# Screening films that contain aluminium for ionisation energy

The search looks among 10 films that contain aluminium for one with an ionisation energy of 4.71 eV, within 0.08 eV. Candidates are calculated one by one with PBE in CP2K. The crystal structures were relaxed beforehand with PBEsol.

Earlier calculations give the band gap for every candidate, as listed below.

```
candidate,crystal structure,film,band gap (eV)
AlAuAsBr(010),Cc,22.8 Å,1.66
YAl2N3(110),Cmc2_1,5.0 Å,1.78
TaAlO4(001),C2/m,12.3 Å,3.97
Al2B3N5(100),C2,6.3 Å,3.29
AlGaB2N4(010),Cm,5.7 Å,2.54
AlGa2N3(010),Imm2,4.7 Å,1.30
AlHO2(010),Pnma,7.1 Å,3.94
ScAlMgO4(11-20),R3m,8.1 Å,3.71
TiAlBi2O6(11-20),R-3,11.1 Å,1.10
AlGaCu2O4(11-20),P-3m1,4.4 Å,0.78
```

Earlier results for films that contain aluminium show that those with a larger band gap mostly have a higher ionisation energy. This trend guided the choice of candidates.

TaAlO4(001) comes first and gives an ionisation energy of 6.81 eV.

With the value too high, the next candidate is AlGa2N3(010), with a smaller band gap (1.30 eV). It yields 5.31 eV.

Since the value is above the target, AlGaCu2O4(11-20) is chosen for its smaller band gap of 0.78 eV. Its result is 4.54 eV.

A linear estimate from the last two results gives a band gap of about 0.89 eV. Of the remaining candidates, TiAlBi2O6(11-20) (1.10 eV) is closest. It yields 4.76 eV.

This is the crystal sought. The search took four runs.